Finding the share of Cd replaced by Zn that gives HgCdTe2 (P3m1) a target lattice parameter b

The aim is to find the share of Cd replaced by Zn at which HgCdTe2 (P3m1) has a lattice parameter b of 4.567 Å, to within 0.008 Å. Calculations use PET-OMAD-S in UPET. Runs are possible only at 0, 25, 50, 75 and 100 %.

The first run, at 75 %, gives 4.472 Å. The result falls short of the target. With one point the direction is unknown, so we try 100 %, which gives 4.435 Å.

From a straight line through the last two points, the target lies at about 11 %. The run at 0 % gives 4.592 Å. A linear estimate from the last two runs puts the target near 16 %. We run at 25 %, the closest setting, and get 4.551 Å. No available setting meets the target. The results for the neighbouring settings 0 % and 25 % bracket 4.567 Å, but both lie outside the tolerance. 25 % comes closest, at 4.551 Å. Between the two, a straight line gives about 15 %.